**Crystals of the Cu3Au type screened by bulk modulus**

Out of 9 crystals of the Cu3Au type, one with a bulk modulus of 99.0 GPa is sought, within 2.0 GPa. Each candidate is calculated in turn with PET-MAD-S 1.6 in UPET. For each candidate, the volume per atom is already known from previous calculations. The table lists these values.

<table>
<tr><th>candidate</th><th>volume per atom (Å³)</th></tr>
<tr><td>YSn3</td><td>25.945</td></tr>
<tr><td>CuAg3</td><td>15.969</td></tr>
<tr><td>Al3In</td><td>18.255</td></tr>
<tr><td>CaBi3</td><td>30.632</td></tr>
<tr><td>Cd3Pd</td><td>18.641</td></tr>
<tr><td>AgPt3</td><td>15.672</td></tr>
<tr><td>SrBi3</td><td>32.149</td></tr>
<tr><td>Ag3Sb</td><td>19.283</td></tr>
<tr><td>MgCd3</td><td>21.135</td></tr>
</table>

The search relies on a trend seen in earlier results for crystals of the Cu3Au type. Those with a larger volume per atom mostly have a lower bulk modulus. The first candidate is MgCd3. Its bulk modulus comes out as 50.1 GPa. Since the value is too low, AgPt3 is chosen next for its smaller volume per atom, 15.672 Å³. It gives 196.7 GPa. A straight line through the last two results reaches the target at a volume per atom near 19.313 Å³. Next is Ag3Sb, closest at 19.283 Å³, which gives 99.9 GPa. The result meets the target value 99.0 GPa. This crystal is the one sought, found after three runs.